Maximum zone-centre phonon frequency without LO shift of AlN (wurtzite) as a function of pressure

For AlN (wurtzite), the maximum zone-centre phonon frequency without LO shift depends on pressure. Which value gives 749.14 cm⁻¹, within 4.00 cm⁻¹? PET-OMAD-S calculations in UPET 0.3.1 decide. Each run must use one of the listed settings. These are 0, 5, 10, 15 and 20 GPa.

Run one is at 0 GPa. It yields 711.63 cm⁻¹.

The first run used the setting at one end of the range. Its result was too low. Only settings on one side remain, so 5 GPa comes next. It gives 732.68 cm⁻¹.

Next comes a linear estimate. The last two runs point to about 8.9 GPa. At 10 GPa, the closest setting, the result is 749.46 cm⁻¹.

Close enough. The target of 749.14 cm⁻¹ is reached, and the search ends after three runs.

The table below lists every run described above, in the order in which it was made.

\begin{tabular}{lr}
\hline
pressure (GPa) & max. phonon at Γ, no LO shift (cm⁻¹) \\
\hline
0 & 711.63 \\
5 & 732.68 \\
10 & 749.46 \\
\hline
\end{tabular}